The search covers 14 crystals of four elements. Target: a density of 2.347 g/cm³, tolerance 0.200 g/cm³. Each candidate is calculated separately with LDA in CP2K 2026.2. The table below gives the mean atomic mass of every candidate, which is known beforehand.

<table>
<tr><th>candidate</th><th>structure</th><th>mean atomic mass (u)</th></tr>
<tr><td>GeSnBi2Te5</td><td>R3m</td><td>138.6</td></tr>
<tr><td>Zr3Ti3In2C2</td><td>P4mm</td><td>67.1</td></tr>
<tr><td>CuSbI2Cl2</td><td>P3m1</td><td>85.0</td></tr>
<tr><td>Y3BiSe2O4</td><td>Amm2</td><td>69.8</td></tr>
<tr><td>CaMg2SbAs</td><td>P3m1</td><td>57.1</td></tr>
<tr><td>GeBiSb3Te7</td><td>P3m1</td><td>128.3</td></tr>
<tr><td>Ga3Sb2As2N3</td><td>R3m</td><td>64.5</td></tr>
<tr><td>ScIn2BiP2</td><td>P-6m2</td><td>90.9</td></tr>
<tr><td>Al2GaSb2P</td><td>Cm</td><td>66.4</td></tr>
<tr><td>GaInBi2O6</td><td>P-3m1</td><td>69.8</td></tr>
<tr><td>Ti2InAgO6</td><td>I-42m</td><td>41.4</td></tr>
<tr><td>Al2GaB3N6</td><td>Amm2</td><td>20.0</td></tr>
<tr><td>MgZn2CdTe4</td><td>Pm</td><td>97.2</td></tr>
<tr><td>AlB2PN2</td><td>P-6m2</td><td>17.9</td></tr>
</table>

Among crystals of four elements, mean atomic mass and density mostly rise together in earlier results: a higher mean atomic mass goes with a higher density. The search uses this. The search starts with CaMg2SbAs, which gives 3.828 g/cm³. The result is above the target, so the next candidate has a lower mean atomic mass: Al2GaB3N6, at 20.0 u. It gives 3.010 g/cm³. Since the value exceeds the target, AlB2PN2 is chosen next for its lower mean atomic mass of 17.9 u. Result: 2.357 g/cm³. This is the crystal sought, and the search ends.